For ScTaC2 (Pmmn), the share of C replaced by B giving a lattice parameter b of 4.4901 Å within 0.0020 Å is searched for, using PBEsol as implemented in VASP. The settings considered here are restricted to 0, 6.25, 12.5 and 25 %.

At 25 %, a value of 4.5372 Å is obtained. Since the result at the outermost setting already exceeded the target, only settings on one side were left. The calculation was then repeated with 6.25 %, which gave 4.5029 Å.

The previous step fell short in the right direction. The next run is therefore made at 0 %, giving 4.4914 Å. The target is thus reached within the tolerance, and the search was completed after three runs.